The strain along [001] under uniaxial stress is sought at which Pb2TeS (C2/m) has a density of 7.68 g/cm³ (tolerance 0.01 g/cm³). Runs are done with PET-OMat-S in UPET. Runs can only be made at the following settings: -3, -1.5, 0, +1.5 and +3 %.

Starting at 0 %, the result is 7.64 g/cm³. Status: the value is too low. It is known that stretching a crystal usually lowers its density. Setting -3 % lies on the side this indicates, and its result is 7.73 g/cm³.

By a linear estimate the target lies at about -1.3 %. The nearest setting, -1.5 %, is run next and gives 7.68 g/cm³. The search ends here, since the result is close enough to the target. Total: three runs.